Which biaxial strain in the (001) plane puts the volume per atom of ScGa2InO6 (Cm) at 12.31 Å³, within 0.02 Å³? Calculations with PBE in VASP settle it. Runs are only available at -1, 0, +1 and +2 %.

First run at 0 %, result 12.46 Å³. Stretching a crystal usually gives it more volume. With the current value too high, that points to -1 %, and the run there gives 12.31 Å³. That is close enough, so the search stops after two runs.